**Selection of crystals that contain antimony by shear modulus**

The search seeks, among 9 crystals that contain antimony, one with a shear modulus of 48.83 GPa to within 2.00 GPa, calculating each candidate in turn with PBEsol in Quantum ESPRESSO.

Earlier calculations provide the mean nearest-neighbour distance for every candidate, as shown below.

```
candidate	mean nearest-neighbour distance (Å)
Ga2InSb2P (I-4m2)	2.5631
CsMnSb (P4/nmm)	3.0327
Al4Sb3As (P-43m)	2.5639
MoSb (WC type)	2.7102
Al2SbAs (P3m1)	2.5181
InBSbP (P3m1)	2.1969
AlHgSbSe (R3m)	2.5463
Al2InSbAs2 (I-4m2)	2.5409
Li2TaSbO6 (R3)	1.9665
```

For crystals that contain antimony, earlier results indicate that the shear modulus mostly falls as the mean nearest-neighbour distance rises: a larger mean nearest-neighbour distance usually means a lower shear modulus. This informs the selection.

Al2SbAs is taken first and gives 32.29 GPa. To raise the result, InBSbP, with a smaller mean nearest-neighbour distance of 2.1969 Å, is calculated next: 47.48 GPa. It is thus the crystal sought, found after two runs.